The question is at which number of layers the minimum direct gap of Ge2CO2 (I-4m2) comes to 1.49 eV, within 0.01 eV. It is settled by PBE+D3(BJ) calculations run in GPAW 26.7.0. Runs are possible only at 1, 2, 3 and 5 layers.

The first run, at 2 layers, gives 1.54 eV.

The value is above the target. A single run says nothing about direction, so 1 layer is tried as well and gives 1.67 eV.

The last step went the wrong way, so the next run is at 3 layers, on the other side. It gives 1.48 eV.

Target reached within the tolerance after three runs, so no further runs are needed.